# Finding the pressure that gives Sr3Hf2O7 (I4/mmm) a chosen change in volume per atom

The change in volume per atom of Sr3Hf2O7 (I4/mmm) depends on the pressure. We look for the pressure that gives -2.784 %, within 0.100 %. For this we run PBEsol calculations in VASP. Settings in between cannot be run. The allowed settings are 1.5, 3, 4.5 and 6 GPa.

The first run is at 6 GPa. It gives -3.687 %. The first run sits at one end of the available settings. Its value is too low. Settings on one side remain to be tried. Next comes 3 GPa, with a result of -1.932 %. A linear estimate from the last two runs points to about 4.5 GPa. We take the nearest setting, 4.5 GPa. The result is -2.831 %. This value is close enough to the target. No further runs are needed.